## Finding a crystal with a wanted density among crystals that contain molybdenum

Using SevenNet 0.13.0 with SevenNet-l3i5, the density is calculated for one candidate at a time, to find which of 12 crystals that contain molybdenum has a value of 5.5 g/cm³, within 0.3 g/cm³.

For every candidate, the mean atomic mass is already available, as shown below.

\begin{tabular}{lrr}
\hline
candidate & structure & mean atomic mass (u) \\
\hline
Al2WMoN4 & P3m1 & 48.7 \\
CrMo7N8 & P3m1 & 52.2 \\
CrMoO6 & P4mm & 30.5 \\
WMo2N3 & P-6m2 & 69.6 \\
HfMoN & P3m1 & 96.1 \\
NiMo2B2 & Immm & 54.4 \\
TiMo6 & Fmmm & 89.1 \\
TaNbMo2 & P2/m & 116.4 \\
HfTi3MoN5 & R3m & 48.8 \\
WMoO6 & P4/n & 47.0 \\
MnMo & R-3m & 75.4 \\
PtMo & P-3m1 & 145.5 \\
\hline
\end{tabular}

For crystals that contain molybdenum, previous calculations suggest that a higher mean atomic mass usually goes together with a higher density. The search made use of this trend.

The search starts with CrMo7N8, which gives 8.6 g/cm³. Since the result is above the target, a crystal with a lower mean atomic mass is chosen next. This is CrMoO6, whose mean atomic mass is 30.5 u, and it gives 3.3 g/cm³. A linear estimate points to a mean atomic mass of about 39.5 u. Among the remaining crystals, WMoO6 is closest (47.0 u). For it, 5.4 g/cm³ is found. This is within the tolerance of the target, so this crystal is the one that was looked for.